# Locating a target minimum optical phonon frequency for BN (wurtzite) by scanning the biaxial strain in the (0001) plane

We determine the biaxial strain in the (0001) plane at which the minimum optical phonon frequency of BN (wurtzite) reaches 441 cm⁻¹ within 1 cm⁻¹, using PET-OMAD-S calculations in UPET 0.3.1. Runs are available at -0.75, 0, +0.75 and +1.5 % and at no intermediate values.

Initially, at 0 %, the value is 446 cm⁻¹.

The value exceeds the target. Since a single run gives no direction, we try +1.5 % next, obtaining 435 cm⁻¹.

Following a straight line through the latest pair of runs points to roughly +0.68 %. The calculation at +0.75 % returns 441 cm⁻¹.

This lies within the tolerance of the target, so the search ends after three runs.